Adjusting the strain along [001] under uniaxial stress to obtain a given density in TaNbCo6 (P4/mmm)

I looked for the strain along [001] under uniaxial stress at which the density of TaNbCo6 (P4/mmm) reaches 10.634 g/cm³, within 0.006 g/cm³, by calculating it with SevenNet-0 in SevenNet. Only 0, +1.5, +3 and +4.5 % can be used as settings.

A first run at 0 % results in 10.764 g/cm³.

The value so far is too high. Since stretching a crystal usually lowers its density, I moved to +1.5 %, which gave 10.730 g/cm³.

A straight line through the last two runs reaches the target at about +5.7 %. The nearest available setting is +4.5 %, which gives 10.636 g/cm³.

This falls within the tolerance, which ends the search after three runs.